### Searching among crystals that contain aluminium for a chosen effective electron mass

Which of 13 crystals that contain aluminium has an effective electron mass of 0.230 mₑ, within 0.020 mₑ? To answer this, r2SCAN+rVV10 calculations are run in VASP on one candidate after another. The crystal structures were not relaxed with the method used for the properties but, in a preceding step, with r2SCAN.

The minimum direct gap of each candidate, known from earlier calculations, is listed in the table below.

```
candidate    structure  minimum direct gap (eV)
La2YAlO6        P4/mmm                      2.3
Al2CO             R-3m                      1.2
La2ScAlO6       P4/mmm                      3.4
ScAlGa2N4           Pm                      3.2
AlInO3        P6_3/mmc                      3.3
Al2Ga3N5           R3m                      2.8
ScAlIn2N4        I-4m2                      1.7
La2AlBiO6         C2/m                      3.3
Al3In5N8          P3m1                      0.9
LaAl2BiO6       P4/mmm                      3.7
ScAlGa2N4         Cmmm                      1.0
Al2Ga3InAs6       P3m1                      0.7
Al4SeC2S           I-4                      1.8
```

Among crystals that contain aluminium, earlier results show that those with a larger minimum direct gap mostly also have a larger effective electron mass. This trend guided the choice of candidates.

Starting with LaAl2BiO6, the calculated effective electron mass is 0.432 mₑ.

This is too high, so a crystal with a smaller minimum direct gap is tried next: ScAlGa2N4 (Pm), whose minimum direct gap is 3.2 eV. It gives 0.282 mₑ.

A linear estimate from the two most recent results places the target near a minimum direct gap of 3.0 eV. Among the crystals left, Al2Ga3N5, with 2.8 eV, is closest and yields 0.229 mₑ.

This crystal is therefore the one that was sought, found after three runs.